Using PET-MAD-S 1.6 in UPET, we calculate the bulk modulus of 12 crystals that contain silicon one at a time until one reaches 95 GPa, within 6 GPa. Earlier calculations provide the volume per atom for each of the candidates, which we collect in the table below.

\begin{tabular}{lrr}
\hline
candidate & structure & volume per atom (Å³) \\
\hline
Si4CN3 & Cmmm & 9.0 \\
SiSnC2 & P6\_3mc & 13.2 \\
ZrSi3GeSnN8 & R3m & 10.2 \\
Si3GeSn2 & I-4m2 & 25.3 \\
Ta2Si2Ge3C & Cmm2 & 16.6 \\
MgSiO3 & R-3c & 10.5 \\
Si5Ge6Sn & Pm & 22.5 \\
Si2Ge2SnC & Imm2 & 19.1 \\
ZrMoSi3Ge & Amm2 & 15.1 \\
Si21GeSn2 & Cmm2 & 22.5 \\
HfTiSi4 & Amm2 & 15.1 \\
Zr4Si7Ge & Cm & 17.0 \\
\hline
\end{tabular}

Among crystals that contain silicon, a larger volume per atom has mostly gone together with a lower bulk modulus in earlier results. This trend, which we apply only within crystals that contain silicon, guides our choice. The search starts with Si21GeSn2, for which the result is 75 GPa. The value is too low. A smaller volume per atom should help, so we take Si2Ge2SnC, whose volume per atom is 19.1 Å³, and obtain 94 GPa. This is the crystal we were looking for, so the search ends here after two runs.